Which of 8 crystals of three elements has an effective electron mass of 0.15 mₑ, within 0.02 mₑ? You calculate the effective electron mass for one candidate at a time with RPBE in the unnamed plane-wave code.

Earlier calculations give the band gap for every candidate. We collect these values in the following table.

| candidate | structure | band gap (eV) |
|---|---|---|
| Li8Te3O | Pm-3m | 1.7 |
| MgHfO3 | I4/mcm | 2.1 |
| Li8Se3O | Pm-3m | 2.5 |
| TaBC2 | P6_3mc | 0.3 |
| Li8S3O | Pm-3m | 3.1 |
| GaAlP2 | P3m1 | 1.5 |
| CaSO4 | F-43m | 4.8 |
| GaAlAs2 | P3m1 | 0.6 |

We pick candidates with a simple rule that holds for crystals of three elements: a larger band gap usually comes with a larger effective electron mass.

The search begins with MgHfO3. The calculation yields an effective electron mass of 0.32 mₑ.

The result lies above the target. You move to a smaller band gap and pick GaAlP2 (1.5 eV), which yields 0.15 mₑ.

That matches the target of 0.15 mₑ, and the search ends after two runs.